For Ti2AlC (P6_3/mmc), the strain along [1-100] under uniaxial stress is varied until the density equals 4.103 g/cm³ within 0.006 g/cm³. Each run uses HSE06 in the unnamed plane-wave code. For this search, runs are limited to -3, -2, -1 and 0 %.

Run 1 is made at -3 %. Result: 4.167 g/cm³. With the result too high, the search turns to the side indicated by physics: stretching a crystal usually lowers its density. Accordingly, -1 % is run next and returns 4.113 g/cm³.

The last step moved the value in the right direction but not far enough. The next run goes further, to 0 %, and gives 4.085 g/cm³. Between -1 % and 0 % there is no further setting, and the target of 4.103 g/cm³ lies between their two results. Neither result is within the tolerance. The best available result is 4.113 g/cm³ for -1 %. A straight line through both results crosses 4.103 g/cm³ at about -0.6 %.